Among films that contain silicon: a crystal with a target ionisation energy

The search is among 10 films that contain silicon. The target is an ionisation energy of 3.91 eV, within 0.10 eV. Calculations are made singly, with MS2 in VASP 6.6.1. Before these calculations, the structures had been relaxed with PBE. Earlier work provides band gap for each candidate, as listed in the following table.

```
candidate,crystal structure,film,band gap (eV)
SiGeO4(010),P2_12_12,7.0 Å,3.08
TiSiC2(11-20),P3m1,9.7 Å,1.14
SiO2(100),rutile,10.6 Å,5.05
HfSiO4(010),Cmmm,13.1 Å,1.81
Si4GeSn(100),Imm2,"8.1 Å, H-capped",1.33
Mg4SiGe(11-20),R-3m,9.0 Å,0.77
Si2N2O(010),Cmc2_1,11.1 Å,3.41
Si2GeN4(010),P2_1/m,7.5 Å,1.11
Si3N4(0001),P6_3/m,5.9 Å,2.55
SiS2(110),I-42d,14.0 Å,2.85
```

Earlier results for films that contain silicon show that those with a larger band gap mostly have a higher ionisation energy. This is used to guide the choice. The first candidate is TiSiC2(11-20). Its ionisation energy comes out as 4.27 eV. The result is too high. A smaller band gap is therefore sought. Mg4SiGe(11-20) is chosen (0.77 eV), and it gives 3.94 eV. The target of 3.91 eV is met by this crystal. The search stops here.